Number of layers and the electron affinity of ZrSe2 (CdI2 type)

We seek the number of layers at which ZrSe2 (CdI2 type) has an electron affinity of 5.056 eV, within 0.006 eV. The answer comes from LAK calculations in VASP. A separate relaxation with rev-vdW-DF2 gave the crystal structures used here. The calculations can be done at 1, 2, 3 and 4 layers only.

First, a run at 4 layers. It gives 5.173 eV.

The search started from an extreme setting. That run gave a value that was too high. All remaining settings therefore lie on one side. The next choice was 2 layers, which gave 5.122 eV.

The value moved the right way but has not reached the target. We continue to 1 layer. It yields 5.053 eV.

This is close enough to the target of 5.056 eV. The search stops here.